# Searching crystals of space group Pm-3m for a desired Young's modulus

Our target is a Young's modulus of 56.02 GPa, within 4.00 GPa, among 10 crystals of space group Pm-3m. Candidates are calculated one at a time with PBEsol in Quantum ESPRESSO. For reference, the table below lists the mean nearest-neighbour distance of each candidate, taken from earlier calculations.

```
candidate  mean nearest-neighbour distance (Å)
LiAg3Br4                                  2.82
Sc4CN3                                    2.25
Rb4IF3                                    3.19
Rb3KF4                                    2.77
KAg3Cl4                                   2.81
MgNi3B                                    2.07
Ti3AlGe                                   2.50
CsNa3F4                                   2.62
Na3LiH4                                   2.32
KNa3Cl4                                   2.91
```

In earlier results for crystals of space group Pm-3m, candidates with a larger mean nearest-neighbour distance mostly had a lower Young's modulus, so we let the mean nearest-neighbour distance steer the search.

First in line is Sc4CN3. Its Young's modulus is 342.21 GPa. The value lies above the target, so we move to Rb4IF3, whose larger mean nearest-neighbour distance of 3.19 Å should help. It gives 22.50 GPa. The value lies below the target, so we move to KNa3Cl4, whose smaller mean nearest-neighbour distance of 2.91 Å should help. It gives 33.21 GPa. Drawing a straight line through the last two points, we expect the target at a mean nearest-neighbour distance of roughly 2.31 Å. Na3LiH4, at 2.32 Å, is the nearest of those remaining and gives 53.44 GPa. This is close enough to 56.02 GPa to satisfy the tolerance, and we take this crystal as the result.